Searching films with (001) faces that contain copper for a chosen surface energy

We had 10 films with (001) faces that contain copper and wanted one with a surface energy of 2.389 J/m², give or take 0.080 J/m². Each candidate took its own PBEsol calculation in the unnamed plane-wave code, one after the other. Here is the mean nearest-neighbour distance for each candidate, as known from earlier calculations.

```
candidate        crystal structure    film  mean nearest-neighbour distance (Å)
CuPSe(001)                    Pnma   8.0 Å                                 2.22
Ba2CuP2O8(001)                C2/m   6.6 Å                                 1.73
LiCu2F5(001)                  Cmcm  14.6 Å                                 1.90
MgCu4P2(001)              P4_2/mnm   5.6 Å                                 2.29
Hf2Cu(001)                  I4/mmm  11.0 Å                                 2.76
Cu(001)                        fcc  10.7 Å                                 2.49
V3Cu2(001)                  I4/mmm  13.7 Å                                 2.52
CuWO4(001)                    P2/c  10.0 Å                                 1.83
Cu4Pt(001)                    Immm   6.5 Å                                 2.49
Zn2CuAs2O8(001)                P-1  12.6 Å                                 1.75
```

Earlier results for films with (001) faces that contain copper showed that those with a larger mean nearest-neighbour distance mostly had a higher surface energy. We used that to guide the choice. First up was Cu(001). Its surface energy was 1.837 J/m². That was too low, so the next crystal had a larger mean nearest-neighbour distance. It was Hf2Cu(001), with 2.76 Å, and it gave 2.757 J/m². That was too high, so the next crystal had a smaller mean nearest-neighbour distance. It was V3Cu2(001), with 2.52 Å, and it gave 2.334 J/m². So this crystal was the one, and the search ended.